# Finding the share of Ti replaced by Zr at which TiNiSn (half-Heusler) reaches a target Debye temperature

The aim is the share of Ti replaced by Zr at which TiNiSn (half-Heusler) has a Debye temperature of 409.26 K, to within 0.70 K. Calculations use PBEsol in VASP 6.6.1. The choice is limited to 0, 25, 50, 75 and 100 %, since calculations are possible at these settings and at no others.

At 50 %, the first calculation gives 398.23 K. That lies below the target. To find the direction, a second run is made at 0 %, and it gives 408.79 K. Since the result is within the tolerance, the search ends.